The task: find the biaxial strain in the (10-10) plane at which the volume per atom of MgCo6Ge6 (P6/mmm) comes to 13.145 Å³, within 0.010 Å³. The runs use SevenNet-0 in SevenNet. Only a limited set of settings is available. It consists of -1, -0.5, 0, +0.5 and +1 %.

First try: 0 %. This gives 13.192 Å³. Here the result is too high. It is known that stretching a crystal usually gives it more volume. Following this, we try -1 %. It yields 13.096 Å³. Next comes a linear estimate. The last two runs point to about -0.49 %. At -0.5 %, the closest setting, the result is 13.143 Å³. It meets the tolerance. In total the search took three runs.